# Finding the strain along [0001] under uniaxial stress that gives Fe2S3 (R-3c) the wanted density

At which strain along [0001] under uniaxial stress does the density of Fe2S3 (R-3c) reach 5.18 g/cm³, within 0.01 g/cm³? We answered this with calculations using PET-MAD-S 1.6 in UPET. Calculations are available only at -3, -1.5, 0, +1.5 and +3 %, so the answer is limited to these settings.

At +1.5 %, the starting point, the result is 5.07 g/cm³.

The value so far is too low, and since stretching a crystal usually lowers its density, the next run moved to 0 %, which gave 5.11 g/cm³.

A straight line through the last two runs reaches the target at about -2.6 %. The nearest available setting is -3 %, which gives 5.18 g/cm³.

With this the target of 5.18 g/cm³ is met within the tolerance, and the search is complete.